This search goes through 12 crystals of the NiAs type looking for a maximum zone-centre phonon frequency without LO shift of 205.5 cm⁻¹ within 3.0 cm⁻¹. The maximum zone-centre phonon frequency without LO shift of each candidate comes from a separate PBE calculation in the unnamed code.

The table below lists the volume per atom of each candidate, taken from earlier calculations.

```
candidate  volume per atom (Å³)
AuSn                     23.875
CdSe                     23.941
CuSn                     19.341
NiSb                     17.654
PtSn                     20.882
NiSe                     15.481
InSn                     29.994
RhSn                     19.555
PtBi                     23.658
MnSe                     19.141
NiBi                     19.890
CoTe                     17.548
```

The search draws on a trend seen in earlier results for crystals of the NiAs type: a larger volume per atom mostly comes with a lower maximum zone-centre phonon frequency without LO shift. For CuSn, the first candidate, we get 218.6 cm⁻¹. The result is above the target. Next is PtSn, whose volume per atom is larger at 20.882 Å³, and it comes out at 178.5 cm⁻¹. Going by a straight line through the last two points, the target should sit at a volume per atom of about 19.844 Å³. The best match still available is NiBi, with 19.890 Å³. Its result is 204.1 cm⁻¹. Since the value is within the tolerance, this is the crystal the search was meant to find.